Finding a target maximum zone-centre phonon frequency without LO shift among crystals that contain tin

Which of these 13 crystals that contain tin reaches a maximum zone-centre phonon frequency without LO shift of 1005 cm⁻¹ within 30 cm⁻¹? Running them in turn with PET-OMat-S in UPET 0.3.1.

Known mean atomic mass for each candidate:

\begin{tabular}{lrr}
\hline
candidate & structure & mean atomic mass (u) \\
\hline
GeSn2C7 & Imm2 & 39.4 \\
Si2GeSnC2 & Cm & 45.3 \\
CuSn4 & Ccce & 107.7 \\
HgSnN2 & P3m1 & 86.8 \\
Si2SnPbC2 & P3m1 & 67.7 \\
NiAuSn & I4/mmm & 124.8 \\
AgPdPt4Sn2 & R3m & 154.0 \\
Sn2SeS & R-3m & 87.1 \\
Si5SnC4 & Cm & 30.7 \\
Ni3Sn & Fm-3m & 73.7 \\
Si9Sn & Cm & 37.1 \\
CoAuSn2 & R3 & 123.3 \\
Si3Ge4Sn3 & R3m & 73.1 \\
\hline
\end{tabular}

Earlier results on crystals that contain tin: as the mean atomic mass rises, the maximum zone-centre phonon frequency without LO shift mostly falls. A higher mean atomic mass usually means a lower maximum zone-centre phonon frequency without LO shift. This guides which candidate to try.

AgPdPt4Sn2 first. Result: 156 cm⁻¹. This is below the target, so a crystal with a lower mean atomic mass is next: Si2SnPbC2, with 67.7 u. It gives 834 cm⁻¹. Linear estimate for mean atomic mass: 45.9 u. Si2GeSnC2 is closest among those left, with 45.3 u. Value 754 cm⁻¹. Wrong direction with Si2GeSnC2, despite its mean atomic mass. Keep searching. Under target, so lower mean atomic mass next. Candidate Si5SnC4, mean atomic mass 30.7 u. Result: 1010 cm⁻¹. This is the one. We stop here.